**Adjustment of biaxial strain in the (001) plane to reach a specified density for LaAl2BiO6 (P4_2/mcm)**

The biaxial strain in the (001) plane required for the density of LaAl2BiO6 (P4_2/mcm) to reach 7.788 g/cm³, within a tolerance of 0.010 g/cm³, is located by a series of PBEsol runs in VASP 6.6.1. Calculations were restricted to -3, -2, -1 and 0 %.

At 0 %, a value of 7.702 g/cm³ is obtained. The current value was too low. Given that stretching a crystal usually lowers its density, a run at -1 % was carried out, and 7.792 g/cm³ was found. This result is within the tolerance, so the search was concluded. If the runs are interpolated, exactly 7.788 g/cm³ is reached at about -0.96 %.